We looked for a crystal among 11 crystals that contain aluminium whose volume per atom is 11.4 Å³, with a tolerance of 0.9 Å³. Each candidate was calculated in turn with rev-vdW-DF2 in CP2K. Here is the mean atomic mass of each candidate, which is known before the search starts.

| candidate | structure | mean atomic mass (u) |
|---|---|---|
| AlGaSbAs | Pmm2 | 73.35 |
| ScAlN2 | P3m1 | 24.99 |
| AlInBi2 | P-4m2 | 139.94 |
| AlIn4Sb4As | Imm2 | 104.82 |
| AlN | rock salt | 20.49 |
| Zn2AlAgTe4 | I-42m | 97.00 |
| AlGaIn2Te4 | P3m1 | 104.59 |
| AlGaIn4Bi4P2 | C222 | 121.15 |
| AlGa2P3 | P3m1 | 43.23 |
| YAl2Ga2InN6 | P1 | 40.10 |
| LaAl8Cu4 | I4/mmm | 46.84 |

Earlier results for crystals that contain aluminium show that those with a higher mean atomic mass mostly have a larger volume per atom. We used this to guide which candidate to try. The first candidate is Zn2AlAgTe4, and its volume per atom comes out as 30.5 Å³. Since this is too high, the next candidate should have a lower mean atomic mass. We chose AlN (20.49 u) and got 8.4 Å³. Drawing a straight line through the two latest results, we expect the target near a mean atomic mass of 30.88 u. The closest remaining candidate is ScAlN2 at 24.99 u, which gives 12.4 Å³. So the search stops here. To reach the target of 11.4 Å³, the mean atomic mass would need to lie between 20.49 u and 24.99 u, judging from our results and the rule behind the search. None of the untried candidates has a mean atomic mass in that window. The nearest result came from ScAlN2, at 12.4 Å³.